Biaxial strain in the (11-20) plane and the Fermi velocity of MgB2 (P6/mmm)

This section determines the biaxial strain in the (11-20) plane at which the Fermi velocity of MgB2 (P6/mmm) reaches 8.519 ×10⁵ m/s, within 0.007 ×10⁵ m/s. The question is answered by calculations with PBE in Elk. Prior to these calculations, the structures were relaxed with PBEsol. For this purpose, computations are limited to the values -2.4, -1.6, -0.8 and 0 %.

The search begins at −1.6 %, where the result is 8.453 ×10⁵ m/s.

The value falls short of the target, but one run gives no indication of the direction to take. A second run at −2.4 % gives 8.516 ×10⁵ m/s. This agrees with the target within the tolerance, so no further calculation is required.